We look for the share of In replaced by Al that brings the volume per atom of GaIn4As2P3 (Cm) to 23.2 Å³, allowing a tolerance of 0.2 Å³. The calculations use PBEsol in VASP 6.6.1. Calculations are available only at 0, 25, 50, 75 and 100 %, so the answer has to be one of these settings.

The first run, at 0 %, gives 25.5 Å³. The first run used a setting at the end of the available range, and its result was too high. Only settings on one side therefore remain, and the next to try is 50 %, which gives 23.2 Å³. The result is therefore acceptable and no further runs are needed.